# Matching a chosen formation energy among crystals that contain niobium: a worked exercise

Our target is a formation energy of −0.57 eV/atom, with a tolerance of 0.06 eV/atom. The candidates are 12 crystals that contain niobium. We compute their formation energies one by one with PET-OMAD-S in UPET. For each candidate, the volume per atom is known from earlier work. We list them here.

<table>
<tr><th>candidate</th><th>volume per atom (Å³)</th></tr>
<tr><td>Nb4C3N2 (C2/m)</td><td>11.6</td></tr>
<tr><td>NbWSi3Ge (Amm2)</td><td>14.2</td></tr>
<tr><td>TaNb (R-3m)</td><td>18.2</td></tr>
<tr><td>Nb2AsP (Pmm2)</td><td>16.4</td></tr>
<tr><td>Ta5NbN6 (P-6)</td><td>11.3</td></tr>
<tr><td>ScNbGe2Te8 (Cm)</td><td>27.6</td></tr>
<tr><td>Ta2Nb2CN3 (I4/mmm)</td><td>10.6</td></tr>
<tr><td>TaNbCN (Cm)</td><td>11.0</td></tr>
<tr><td>NbCu (NiAs type)</td><td>16.1</td></tr>
<tr><td>Sc2TaNbN4 (P-6m2)</td><td>10.6</td></tr>
<tr><td>Hf2Nb4C3 (C2/m)</td><td>14.5</td></tr>
<tr><td>Zr2Nb2RuN5 (R3m)</td><td>10.7</td></tr>
</table>

Earlier results give us a guide for crystals that contain niobium. The volume per atom and the formation energy mostly rise together in them. So a larger volume per atom points to a higher formation energy. The search begins with Ta2Nb2CN3, which gives −1.05 eV/atom. We are below the target. We therefore move to a larger volume per atom. The candidate NbWSi3Ge has 14.2 Å³ and gives −0.42 eV/atom. The last result lies above the target. We pick Nb4C3N2, since its volume per atom of 11.6 Å³ is smaller. Its result is −0.54 eV/atom. The tolerance is met. We have found the crystal after three runs.